Here we have 17 mercury-doped crystals. We want one whose change in volume per atom is 5.17 %, give or take 0.20 %. The runs use PBEsol in the unnamed plane-wave code, one candidate at a time.

For each candidate, earlier calculations provide the distance to the site's neighbours. The following table collects them.

\begin{tabular}{lrrr}
\hline
candidate & crystal structure & defect & mean distance to neighbours (Å) \\
\hline
Cu2AgPS4 & I-42m & Hg-doped, cell of 32 atoms & 2.5408 \\
ZnTe & P6\_422 & Hg-doped, cell of 24 atoms & 2.8120 \\
AlAgO2 & R-3m & Hg-doped, cell of 28 atoms & 2.2391 \\
InAgS2 & Fdd2 & Hg-doped, −1\% biaxial strain in the (110) plane, cell of 32 atoms & 2.5745 \\
Sr2InPd2 & C2/c & Hg-doped, cell of 30 atoms & 2.8131 \\
CdTe & wurtzite & Hg-doped, cell of 36 atoms & 2.8187 \\
ZnSiP2 & I-42d & Hg-doped, cell of 40 atoms & 2.4884 \\
In2Si2O7 & C2/m & Hg-doped, cell of 33 atoms & 2.3089 \\
NbAl3 & I4/mmm & Hg-doped, cell of 36 atoms & 2.8514 \\
Na2Be2O3 & P2\_1/c & Hg-doped, cell of 28 atoms & 2.4382 \\
ZnAg2SiO4 & Pc & Hg-doped, cell of 32 atoms & 2.2397 \\
Al3In2As5 & Imm2 & Hg-doped, cell of 30 atoms & 2.5977 \\
AlAgSnTe4 & I-4 & Hg-doped, cell of 35 atoms & 2.8246 \\
CdS & wurtzite & Hg-doped, cell of 36 atoms & 2.5429 \\
Al4As3P & Amm2 & Hg-doped, cell of 64 atoms & 2.5658 \\
InAgO2 & R-3m & Hg-doped, cell of 28 atoms & 2.3320 \\
Ga4FeCo3 & P4/mmm & Hg-doped, cell of 32 atoms & 2.6370 \\
\hline
\end{tabular}

Earlier results for mercury-doped crystals show a pattern. Those with a larger distance to the site's neighbours mostly have a smaller change in volume per atom. We use this to choose the next candidate. The first candidate is Hg-doped Al3In2As5. Its change in volume per atom comes out as −0.23 %. The value is below the target. Next comes Hg-doped AlAgO2, whose distance to the site's neighbours is smaller at 2.2391 Å. The result is 5.30 %. With this crystal the search is complete.